The aim here is to find the pressure for which NaScO2 (I4_1/amd) has a volume per atom of 10.74 Å³, within 0.02 Å³, using PBEsol calculations in Quantum ESPRESSO 7.5. Runs are limited to 0, 1.5, 3, 4.5 and 6 GPa, and no intermediate settings are available.

At 0 GPa, the starting point, the result is 11.23 Å³.

So far the value is too high. It is known that pressure lowers the volume per atom. The search therefore moves to 3 GPa, which gives 10.97 Å³.

A linear estimate from the last two results places the target near 5.7 GPa. We therefore run at 6 GPa, the closest available setting, and obtain 10.74 Å³.

This lies within the tolerance, and the search is complete after three runs in total.

For reference, every run discussed so far is summarised below, in the order in which it was made.

```
pressure (GPa)	volume per atom (Å³)
0	11.23
3	10.97
6	10.74
```